Matching a wanted maximum zone-centre phonon frequency without LO shift within crystals of space group P4mm

PBE calculations in the unnamed code, one candidate at a time, seek a maximum zone-centre phonon frequency without LO shift of 1224.86 cm⁻¹ (within 30.00 cm⁻¹) among 13 crystals of space group P4mm. Earlier calculations give the following values of volume per atom for the candidates:

| candidate | volume per atom (Å³) |
|---|---|
| WSO6 | 12.897 |
| La2BiClF2 | 23.228 |
| Ba2TiSnO6 | 13.956 |
| AuAsO2 | 14.440 |
| MoTeO6 | 14.030 |
| WMoO6 | 14.494 |
| Ti2CuAg | 15.831 |
| CuBiO2 | 15.137 |
| Hf2Si2PCl | 17.210 |
| La2SbClF2 | 22.615 |
| TiFe2Pd | 13.685 |
| La2AsClF2 | 20.718 |
| Ba2SrTi3O9 | 12.993 |

In earlier results for crystals of space group P4mm, the maximum zone-centre phonon frequency without LO shift is mostly lower where the volume per atom is larger. Candidates are chosen accordingly.

Starting with La2SbClF2 gives 267.28 cm⁻¹.

This is too low, so a crystal with a smaller volume per atom comes next: WSO6, with 12.897 Å³. It gives 1241.94 cm⁻¹.

The value falls inside the tolerance, so the search stops with this crystal.